Which of 11 crystals that contain lead has a band gap of 2.7 eV, within a tolerance of 0.1 eV? To answer this, the band gap is computed for each candidate in turn with PBE0 in VASP. The calculations rest on crystal structures obtained beforehand by relaxation with PBE. The table below gives the mean atomic mass, known in advance, for every candidate.

\begin{tabular}{lr}
\hline
candidate & mean atomic mass (u) \\
\hline
BaCaTi4Pb2O12 (Amm2) & 48.76 \\
Mg2Pb2TeSe3 (P3m1) & 103.44 \\
Si2PbN4 (I-42d) & 45.63 \\
HfTiPb2O6 (Pmm2) & 73.68 \\
CaTi2PbO6 (I4mm) & 43.90 \\
Ba2TiPbO6 (P4/mmm) & 62.57 \\
MgTi2PbO6 (I4mm) & 42.32 \\
SrNbCrPbO6 (F-43m) & 53.57 \\
PbSe (zinc blende) & 143.09 \\
PbTe (P6\_3/mmc) & 167.40 \\
Pb2TeS (P-4m2) & 143.51 \\
\hline
\end{tabular}

Earlier results for crystals that contain lead show that those with a higher mean atomic mass mostly have a smaller band gap, and this tendency guides the choice of candidates. The first candidate is BaCaTi4Pb2O12, and its band gap comes out at 4.6 eV. Because this value is above the target, the next calculation concerns Mg2Pb2TeSe3, whose mean atomic mass is higher, at 103.44 u. It returns 2.7 eV. Accordingly, this is the crystal sought, and no further candidates need to be examined.